We search for the biaxial strain in the (001) plane that brings the density of ZnCdTeSe (Pmm2) to 5.910 g/cm³. The tolerance is 0.009 g/cm³. All runs use LDA in VASP. We can run at -2, -1, 0, +1 and +2 %. No other settings are possible.

We start at +2 %. The result is 5.809 g/cm³.

The current value is too low. The next setting follows from physics, because stretching a crystal usually lowers its density. We choose +1 %. It yields 5.844 g/cm³.

By a linear estimate, the target lies at about -0.9 %. The next run is at -1 %, the nearest available setting. It yields 5.927 g/cm³.

The target lies between the results at -1 % and +1 %. The next run is at 0 %, between the two. It gives 5.884 g/cm³.

The target of 5.910 g/cm³ lies between the results for -1 % and 0 %. Neither result is within the tolerance. The closer one is -1 %, with 5.927 g/cm³. A straight line between the two results reaches the target at about -0.6 %.